A crystal with a chosen Debye temperature from among crystals that contain molybdenum

This search covers 10 crystals that contain molybdenum and targets a Debye temperature of 396 K within 10 K. The Debye temperature is calculated for each candidate in turn, with MACE-MPA-0 in MACE. The table below gives the known mean atomic mass of every candidate.

\begin{tabular}{lrr}
\hline
candidate & structure & mean atomic mass (u) \\
\hline
ZrIr2MoSi2 & Pmn2\_1 & 105 \\
AlCoMo2 & F-43m & 69 \\
NiPtMo2 & P2/m & 111 \\
NbW4Mo & C2/m & 154 \\
W2MoSi6 & C222 & 70 \\
HfMo2N3 & P-6m2 & 69 \\
ZrMoS2 & Pmm2 & 63 \\
TaNbMoC3 & I4mm & 68 \\
TaW2Mo & P2/m & 161 \\
Zr2MoN3 & Immm & 53 \\
\hline
\end{tabular}

We are guided by a trend from earlier results for crystals that contain molybdenum: a higher mean atomic mass mostly comes with a lower Debye temperature. We start with NbW4Mo, which gives 382 K. The value is too low, and NiPtMo2, having a lower mean atomic mass of 111 u, is therefore examined. It gives 319 K. The result for NiPtMo2 moved away from the target, against the rule of thumb, so the mean atomic mass is not all that counts. We continue the search. Since the value falls short, we try W2MoSi6, whose mean atomic mass is lower at 70 u. It gives 645 K. Drawing a straight line through the latest two results gives a mean atomic mass of about 101 u. We calculate ZrIr2MoSi2 (105 u) and obtain 392 K. This is the crystal we were after, which completes the search.